This section determines, by calculation with PBEsol in VASP, the strain along [100] under uniaxial stress that gives CsRbGe2Cl6 (Pm) an effective electron mass of 1.125 mₑ to within 0.008 mₑ. At settings other than -1.6, -0.8, 0, +0.8 and +1.6 %, no runs could be done.

The calculation at 0 % serves as a starting point and gives 1.173 mₑ. Being too high, the result calls for a change of setting whose direction is not yet known. The run at +0.8 % gives 1.215 mₑ. Drawing a straight line through the two most recent results gives an estimate of about -0.91 %. At the nearest available setting, -0.8 %, the value is 1.124 mₑ. With this value the tolerance is met, and the search is complete.